### Adjusting the strain along [001] under uniaxial stress to obtain a chosen mean nearest-neighbour distance for Si2Sn (C2/m)

The question addressed by these MACE-MPA-0 calculations in MACE 0.3.16 is at which strain along [001] under uniaxial stress the mean nearest-neighbour distance of Si2Sn (C2/m) equals 2.4618 Å, within a tolerance of 0.0005 Å. Only the settings -1, 0, +1 and +2 % were available for the runs.

At 0 %, the first calculation gives a value of 2.4656 Å. At this point the result is too high. It is known that stretching a crystal usually moves its atoms apart. This points the search toward -1 %, where the value is 2.4619 Å. The value is close enough to the target, and the search ends after two runs.